The c-axis product of resistivity and mean free path of Al3Pt2 (P-3m1) as a function of pressure

Calculations with r2SCAN in the unnamed code are used to answer one question: at which pressure does Al3Pt2 (P-3m1) reach a c-axis product of resistivity and mean free path of 27.71 ×10⁻¹⁶ Ω m², within 0.08 ×10⁻¹⁶ Ω m²? Runs can only be made at 0, 5, 10 and 20 GPa.

We start at 0 GPa. The result is 28.65 ×10⁻¹⁶ Ω m². The first setting tried was the outermost one available. The value it produced was too high. Only one direction is left open. The next run uses 10 GPa and returns 27.73 ×10⁻¹⁶ Ω m². That value is near enough to the target, so we stop after two runs.